Target: a density of 6.25 g/cm³ for LaCuSO (P4/nmm), within 0.01 g/cm³, reached by adjusting the biaxial strain in the (001) plane. Each run is a PET-OMAD-S calculation in UPET. Runs can be performed at the following settings only: -2, -1, 0, +1 and +2 %.

First, 0 % is tried, giving 6.37 g/cm³. So far the result is too high. It is known that stretching a crystal usually lowers its density. The next setting was therefore +1 %, which gave 6.35 g/cm³. The last change moved toward the target without reaching it. At +2 %, further along, 6.25 g/cm³ is obtained. This is within the tolerance of the target, and the search ends.